Step by step: screening films with (100) faces for their work function

Which of 9 films with (100) faces has a work function of 5.7 eV, within 0.1 eV? We calculate the work function with PBEsol in Quantum ESPRESSO, one candidate at a time. The table below lists the mean nearest-neighbour distance of each candidate, taken from earlier calculations.

\begin{tabular}{lrrr}
\hline
candidate & crystal structure & film & mean nearest-neighbour distance (Å) \\
\hline
NiAs2(100) & Pnnm & 4.7 Å & 2.25 \\
TiVSi3Ge(100) & C2 & 6.2 Å & 2.49 \\
CrO2(100) & P4\_2/mnm & 4.4 Å & 1.78 \\
Ti2Si3Ge(100) & C2 & 4.2 Å & 2.46 \\
ZrSi(100) & Pnma & 6.9 Å & 2.55 \\
Ir2SO3(100) & – & 9 Å, S at the surface & 2.00 \\
NiCu(100) & C2/m & 4.0 Å & 2.42 \\
TiNbSi3Ge(100) & C2 & 6.3 Å & 2.56 \\
Y2Sc2InN5(100) & C2/m & 9.5 Å & 2.11 \\
\hline
\end{tabular}

For films with (100) faces, earlier results suggest that a larger mean nearest-neighbour distance usually goes with a smaller work function. This helps us decide which candidate to try. First up is TiVSi3Ge(100), for which we obtain 4.3 eV. The result is below the target. Following the rule of thumb, we move to a smaller mean nearest-neighbour distance and choose Y2Sc2InN5(100) (2.11 Å), which gives 3.4 eV. The result for Y2Sc2InN5(100) moved away from the target, against the rule of thumb. So the mean nearest-neighbour distance is not all that counts, and we go on with the search. To bring the value up toward the target, we try CrO2(100), with a smaller mean nearest-neighbour distance of 1.78 Å. The result is 5.7 eV. This lies within the tolerance, so the search ends with this crystal.